The aim was to identify, among 12 crystals of two elements, a crystal whose density equals 2.7 g/cm³ to within 0.3 g/cm³. Calculations at the BLYP+D3(BJ) level were run with GPAW for one candidate at a time.

For all candidates, the mean atomic mass was known beforehand. The values are given below.

```
candidate  structure  mean atomic mass (u)
MoTe2       P6_3/mmc                117.05
CuPd       CsCl type                 84.98
PtS2       CdI2 type                 86.40
TiSe2      CdI2 type                 68.60
TiC        rock salt                 29.94
TaS2        P6_3/mmc                 81.69
SnO2          rutile                 50.24
LiCl       rock salt                 21.20
PtSe2      CdI2 type                117.67
NbB2          P6/mmm                 38.18
ScAs       rock salt                 59.94
InTe       rock salt                121.21
```

In earlier results for crystals of two elements, candidates with a higher mean atomic mass mostly showed a higher density as well. The search is directed accordingly. A first calculation for SnO2 gave 6.8 g/cm³. A result above the target was obtained, so LiCl was selected, having a lower mean atomic mass of 21.20 u. The calculation gave 2.3 g/cm³. A linear estimate from the last two results indicated a mean atomic mass of about 23.78 u. The nearest remaining candidate, TiC (29.94 u), yielded 5.0 g/cm³. The search was stopped after three runs. As follows from the results collected and the rule applied, the wanted crystal should have a mean atomic mass between 21.20 u and 29.94 u. No candidate in this interval remains to be tried. Of the values obtained, 2.3 g/cm³ for LiCl came closest to 2.7 g/cm³.